A crystal with a density of 7.8 g/cm³, within 0.4 g/cm³, was sought among 11 crystals of space group P6/mmm. The density was calculated for one candidate after another with PBE in VASP. The following table lists the mean atomic mass of each candidate, as already known:

```
candidate  mean atomic mass (u)
CdCo2                     76.76
HgSe2                    119.51
ScAl3                     31.48
AlIn2As2P                 72.91
AuOs3                    191.91
SrZr2O3                   53.01
CdW2                     160.03
Ta3Si3N                   91.59
SbS3                      54.48
Sc2TaO2                   60.57
In6Te                    116.65
```

Earlier results for crystals of space group P6/mmm show that those with a higher mean atomic mass mostly have a higher density, and this was used to guide the choice of candidates.

The first calculation was done for Sc2TaO2 and gave a density of 7.1 g/cm³.

Too low, so the search moved to a higher mean atomic mass, choosing AlIn2As2P at 72.91 u. It gave 3.2 g/cm³.

The rule of thumb did not hold for AlIn2As2P: its result lies further from the target. So more than the mean atomic mass counts, and further candidates were calculated. To bring the result up, In6Te was taken next, as its mean atomic mass of 116.65 u is higher. It gave 5.7 g/cm³.

A straight line through the last two results puts the target at a mean atomic mass of about 153.39 u. Of the candidates left, CdW2 comes nearest (160.03 u), and it gave 15.1 g/cm³.

The last two results, joined by a straight line, reach the target at a mean atomic mass of about 126.34 u. The candidate nearest to this, HgSe2 (119.51 u), gave 7.8 g/cm³.

This lies within the tolerance, and the search was stopped after five runs, with this crystal as the result.